**Finding a crystal with a set elastic constant C44 among crystals of three elements**

Goal: find among 11 crystals of three elements a crystal whose elastic constant C44 is 100 GPa, within 4 GPa. Each candidate was calculated separately with MACE-MPA-0+D3(BJ) in MACE.

Values of volume per atom for all candidates were available from earlier calculations:

```
candidate,structure,volume per atom (Å³)
ScInN2,R-3m,11.8
Cu3AgO2,R-3m,13.9
Bi3SbS6,R-3m,25.3
Zn3CdO4,R3m,13.1
MgGeO3,R32,9.8
Al4AsP3,P-43m,20.7
Zn2PbI6,R3m,33.7
YSc2N3,P-3m1,12.3
MgSn3O4,I4mm,17.6
ZrZnO3,R3c,12.0
Sn3Se2S4,P3m1,23.5
```

The choice followed earlier results for crystals of three elements, in which a larger volume per atom was mostly accompanied by a lower elastic constant C44. The search began with Al4AsP3. Its elastic constant C44 was 60 GPa. Since the result was too low, we chose Cu3AgO2, with a smaller volume per atom (13.9 Å³). Its result was 1 GPa. Cu3AgO2 did not follow the rule of thumb: its result lay further from the target. The volume per atom was not all that mattered, so we kept going. Since the result was too low, we chose MgGeO3, with a smaller volume per atom (9.8 Å³). Its result was 98 GPa. This was the crystal we were looking for, so the search ended after three runs.